Target: a density of 9.36 g/cm³ for PtSn4 (Ccce), give or take 0.03 g/cm³. The setting to find is the biaxial strain in the (001) plane. Calculations are done with r2SCAN in VASP. The available settings are -3.6, -2.4, -1.2 and 0 %. There are no runs at any other setting.

Starting point: 0 %, which gives 9.27 g/cm³. We know that stretching a crystal usually lowers its density. With the current value too low, that points to −1.2 %, and the run there gives 9.42 g/cm³. −1.2 % and 0 % are neighbouring settings, and the target of 9.36 g/cm³ lies between their results. Neither result is within the tolerance, so no setting qualifies. The closest is −1.2 %, at 9.42 g/cm³. A straight line between the two results reaches 9.36 g/cm³ at about −0.7 %.